Screening crystals that contain gold by maximum zone-centre phonon frequency without LO shift

Here the goal is a maximum zone-centre phonon frequency without LO shift of 222.3 cm⁻¹, to within 10.0 cm⁻¹, among 13 crystals that contain gold. I did the calculations one by one with MACE-MPA-0 in MACE.

From earlier calculations I already had the mean nearest-neighbour distance of each candidate:

```
candidate   structure  mean nearest-neighbour distance (Å)
NdNiAuSi3       P-6m2                                2.579
AlGa3Au4O8      P-3m1                                2.038
Cu2AuSbO4        P2/m                                2.058
ZnInAuO4          R3m                                2.105
V6AuSi           Pm-3                                2.372
NaAuO2           C2/m                                2.150
Cs2InAuBr6     Pmn2_1                                2.852
KAuO2           P-3m1                                2.397
MnAu2SnS4       I-42m                                2.420
AuO2         I4_1/amd                                2.065
AuSn2BiO6        Pmm2                                2.088
AlAuSe2         P-3m1                                2.684
AuO2           rutile                                2.054
```

In earlier results for crystals that contain gold, the ones with a larger mean nearest-neighbour distance mostly had a lower maximum zone-centre phonon frequency without LO shift, which is what I used here. I began with MnAu2SnS4. Its maximum zone-centre phonon frequency without LO shift comes out at 267.4 cm⁻¹. This is too high, so a crystal with a larger mean nearest-neighbour distance is next: NdNiAuSi3, with 2.579 Å. It gives 385.0 cm⁻¹. That result for NdNiAuSi3 goes against the trend, so the mean nearest-neighbour distance alone doesn't decide it. I continued from this point. With the value too high, the next candidate is Cs2InAuBr6, with a larger mean nearest-neighbour distance (2.852 Å). It yields 220.4 cm⁻¹. This is the one, and the search ends here.